# How to find the pressure that gives YGaN2 (P-4m2) a wanted band gap

We want to find the pressure at which YGaN2 (P-4m2) has a band gap of 0.86 eV, allowing 0.01 eV either way. Each run is a calculation with rSCAN in GPAW. Runs are available at 0, 2.5, 5 and 7.5 GPa and at no other settings.

A first calculation at 0 GPa yields 0.79 eV.

The value from the first run, made at the end of the range, is too low. The remaining settings all lie on one side, so 5 GPa comes next. It yields 0.86 eV. This lies within the tolerance, so we are done.